Finding a target minimum direct gap among films that contain gallium

Goal: among 11 films that contain gallium, find one with a minimum direct gap of 1.668 eV within 0.040 eV. Each candidate is calculated in turn with PBEsol using Quantum ESPRESSO 7.5. Listed below is the mean nearest-neighbour distance for each candidate, taken from earlier calculations.

```
candidate         crystal structure    film  mean nearest-neighbour distance (Å)
AlGa3As2P2(010)                  Cm   9.8 Å                                 2.37
GaAuO3(010)                      Cc   6.3 Å                                 1.88
Ga3InN4(010)                     Cm   6.5 Å                                 1.91
Ga3InP4(010)                     Cm   3.9 Å                                 2.31
Al2GaAsP2(100)                 Imm2  11.7 Å                                 2.36
AlGa3As3P(11-20)                R3m   4.0 Å                                 2.36
GaPN2O(010)                      Cm  13.2 Å                                 1.64
GaIn2As3(100)                 I-4m2   4.2 Å                                 2.51
AlGaIn2N4(11-20)                R3m   6.7 Å                                 1.94
Ga2InAs3(110)                Cmc2_1   8.0 Å                                 2.45
Ga3Sb2As(100)                 I-4m2   8.4 Å                                 2.54
```

Among films that contain gallium, earlier results show that a larger mean nearest-neighbour distance mostly goes with a smaller minimum direct gap, and the choice follows this.

The first candidate is AlGaIn2N4(11-20), and its minimum direct gap comes out as 0.955 eV.

Since the result falls short of the target, GaPN2O(010) follows, with a smaller mean nearest-neighbour distance of 1.64 Å, and yields 3.087 eV.

From the last two results, a straight line points to a mean nearest-neighbour distance near 1.84 Å. Running GaAuO3(010), at 1.88 Å, gives 1.647 eV.

The search ends here, after three runs: this crystal meets the target, 1.668 eV.